Using UPET at the PET-OMat-S level, we search for the pressure at which BaRuO3 (cubic perovskite) attains a mean nearest-neighbour distance of 2.166 Å, to within 0.002 Å. The settings considered here are limited to 0, 2, 4, 6 and 8 GPa.

Starting at 0 GPa, we obtain 2.193 Å. The present value is too high. Because pressure usually brings the atoms closer together, the appropriate next setting is 2 GPa, and this yields 2.183 Å. From a linear estimate through the last two points, the target should lie at roughly 5.4 GPa. At 6 GPa, the closest available setting, we obtain 2.166 Å. The result agrees with 2.166 Å to within the tolerance, so the search ends here, after three runs in total.